Crystals that contain magnesium screened by band gap

The aim was to find which of 12 crystals that contain magnesium had a band gap of 2.96 eV, within 0.10 eV. The band gap was calculated for one candidate at a time with TPSS in VASP. The structures used here had first been relaxed with PBE.

Each candidate's mean atomic mass was known beforehand, as listed here.

| candidate | structure | mean atomic mass (u) |
|---|---|---|
| MgSnTeS | P4/mmm | 75.67 |
| Mg2ZnO3 | C2/m | 27.00 |
| Mg2Ni | P6_222 | 35.77 |
| MgF2 | rutile | 20.77 |
| MgGeO3 | C2/c | 28.99 |
| MgMnTe2 | P-4m2 | 83.61 |
| MgSnO2 | Imma | 43.75 |
| Mg2SeS | P-4m2 | 39.91 |
| MgMnSe2 | P-4m2 | 59.30 |
| SrMgPt6O8 | Pm-3 | 88.15 |
| MgZn2 | P6_3/mmc | 51.69 |
| MgMnS2 | P-4m2 | 35.84 |

Earlier results for crystals that contain magnesium showed that those with a higher mean atomic mass mostly had a smaller band gap. This guided the choice of candidates.

The search started from MgF2, which gave 7.17 eV. The value exceeded the target, so the search moved to a higher mean atomic mass, taking MgSnTeS (75.67 u). It gave 0.00 eV. From the last two results, a straight line pointed to a mean atomic mass of about 53.01 u. The remaining crystal closest to this was MgZn2, with 51.69 u. Its result was 0.00 eV. This was too low, so a crystal with a lower mean atomic mass came next: Mg2ZnO3, with a mean atomic mass of 27.00 u. It gave 2.92 eV. The value was within the tolerance, so this crystal was taken as the result of the search.